### Which pressure gives SnPb6S7 (R-3m) the lattice parameter c we want?

I want the lattice parameter c of SnPb6S7 (R-3m) to come to 70.6284 Å, within 0.0800 Å, and I search for the pressure that achieves this with PET-MAD-S 1.6 calculations in UPET 0.3.1. You can choose among 0, 1.5, 3 and 4.5 GPa, since these are the settings at which runs can be done.

The first calculation is at 0 GPa. It gives 72.3295 Å. With the value too high, I look at what we know: pressure usually shortens the lattice parameters. This points me to 3 GPa, and that run gives 71.1594 Å.

Drawing a straight line through the last two results, I expect the target near 4.4 GPa. I run the closest available setting, 4.5 GPa, and get 70.6582 Å. Close enough: the search finishes here, after three runs in total.

All runs from this section appear in the table below, in the same order as I made them.

```
pressure (GPa)    c (Å)
0               72.3295
3               71.1594
4.5             70.6582
```